At which strain along [100] under uniaxial stress does Re2W2Se7S (Pm) have a volume per atom of 21.17 Å³, within 0.02 Å³? To find out, we run rVV10 calculations in the unnamed code at several settings. Here the available settings are 0, +1.2, +2.4 and +3.6 %, and results exist for no others.

The search opens with a run at +3.6 %, which gives 21.29 Å³. The result up to now is too high. It is known that stretching a crystal usually gives it more volume, so the setting should be changed in that sense, and we therefore try +1.2 %, obtaining 21.04 Å³. A straight line through the last two runs reaches the target at about +2.4 %. The nearest available setting is +2.4 %, which gives 21.17 Å³. This meets the target of 21.17 Å³ within the tolerance, which ends the search.

Taken together, the runs described so far are these, listed in the order in which they were performed:

| strain (%) | volume per atom (Å³) |
|---|---|
| 3.6 | 21.29 |
| 1.2 | 21.04 |
| 2.4 | 21.17 |